Aim: find the strain along [0001] under uniaxial stress at which ZnCO3 (R-3c) has a minimum direct gap of 6.92 eV, within 0.01 eV. The runs use HSE06@PBE in GPAW 26.7.0. The geometries used here come from an earlier relaxation with PBEsol. Only -3.6, -2.4, -1.2 and 0 % are on offer as run settings.

First run at -1.2 %: 6.89 eV.

The result falls short of the target, but one run alone says nothing about the direction, so 0 % is tried next and gives 6.85 eV.

By a linear estimate the target sits at about -2.1 %, so the next run is at the nearest available setting, -2.4 %. Result: 6.92 eV.

Inside the tolerance, so no further runs are needed. Three runs in all.